To find a crystal with a Debye temperature of 626.67 K within 20.00 K among 12 crystals that contain molybdenum, candidates are calculated one after another with r2SCAN in VASP.

Earlier calculations give the mean nearest-neighbour distance of each candidate, listed in the table below.

```
candidate   structure  mean nearest-neighbour distance (Å)
NbMoC2         P4/mmm                                 2.21
NbMo        CsCl type                                 2.80
Cd3Mo      Cu3Au type                                 2.98
WMo              Cmmm                                 2.74
ZrMoC2         P4/mmm                                 2.25
MoN2         P6_3/mmc                                 1.62
ZrMoCN         P4/mmm                                 2.22
ReMoO6           P4mm                                 1.82
MoP         NiAs type                                 2.46
Mo3P2C            R32                                 2.35
MoB2           P6/mmm                                 1.96
Ni2Mo            Immm                                 2.53
```

For crystals that contain molybdenum, earlier results link a larger mean nearest-neighbour distance with a lower Debye temperature in most cases, which indicates where to look next.

First, MoN2 is calculated, giving a Debye temperature of 853.70 K.

This is too high, so a crystal with a larger mean nearest-neighbour distance is next: NbMoC2, with 2.21 Å. It gives 732.10 K.

A straight line through the last two results puts the target at a mean nearest-neighbour distance of about 2.72 Å. Of the remaining candidates, WMo comes nearest with 2.74 Å and gives 411.43 K.

A linear estimate from the last two results places the target near a mean nearest-neighbour distance of 2.38 Å. The closest remaining candidate is Mo3P2C (2.35 Å), which yields 610.41 K.

This is the crystal sought, and the search ends.